Searching crystals that contain mercury for a chosen transverse speed of sound

Among 10 crystals that contain mercury, we search for one whose transverse speed of sound equals 1.411 km/s to within 0.030 km/s. Each candidate is calculated in turn with PET-OMat-S in UPET. Each candidate's volume per atom is known from earlier calculations. These values are shown below.

| candidate | structure | volume per atom (Å³) |
|---|---|---|
| HgSe | zinc blende | 30.8 |
| Cd2Hg2TeSeS2 | Amm2 | 29.9 |
| Mg3Zn2Hg3Se8 | Cmm2 | 27.4 |
| HgSnN2 | P3m1 | 17.0 |
| Cd4Hg2SeS5 | P3m1 | 27.0 |
| Zn2HgS3 | I-4m2 | 22.3 |
| Ga2HgS4 | I-4 | 23.7 |
| ZnHgSe2 | P-4m2 | 27.0 |
| Zn4Hg2SeS5 | P3m1 | 22.9 |
| Hg4SeS3 | P-43m | 27.9 |

For crystals that contain mercury, earlier results indicate that the transverse speed of sound is mostly lower where the volume per atom is larger. This relation helps in choosing which candidate to try.

Starting with Zn2HgS3, we obtain a transverse speed of sound of 2.220 km/s.

Since the value is too high, we move to a crystal with a larger volume per atom, namely Cd2Hg2TeSeS2 at 29.9 Å³. Its result is 1.493 km/s.

Drawing a straight line through the two most recent results, the target corresponds to a volume per atom of roughly 30.8 Å³. Of the candidates left, HgSe (30.8 Å³) is nearest, and its result is 1.398 km/s.

The search thus ends with this crystal, which matches the target of 1.411 km/s within the tolerance. In total it took three runs.